# Tuning the band gap of MgZn2CdO4 (Pm): a search over biaxial strain in the (010) plane

The band gap of MgZn2CdO4 (Pm) is calculated at several values of biaxial strain in the (010) plane with PBEsol in VASP, until it reaches 0.80 eV to within 0.01 eV. The settings open to calculation are limited to -1, 0, +1 and +2 %.

The first run, at 0 %, gives 0.76 eV. This is too low, and a single run does not show which way to move, so a second run is made at +2 %. It gives 0.65 eV.

On a linear estimate from the two latest runs, the target lies near -0.7 %. The nearest setting is -1 %, giving 0.80 eV. That is close enough to the target of 0.80 eV, and the search stops after three runs.